The task: find the strain along [11-20] under uniaxial stress at which Ti3V2CN4 (R-3m) has a density of 5.82 g/cm³, within 0.01 g/cm³. We calculate with LDA in VASP 6.6.1. Here the calculation accepts only a few settings, namely -2.4, -1.2, 0, +1.2 and +2.4 %.

We start with 0 % and obtain 5.89 g/cm³.

The last value is too high, and stretching a crystal usually lowers its density. So we step to +1.2 %, where the calculation returns 5.86 g/cm³.

If we draw a straight line through the last two results, it hits the target near +2.8 %. At +2.4 %, the nearest setting, we obtain 5.82 g/cm³.

This result meets the target within the tolerance, and the search ends.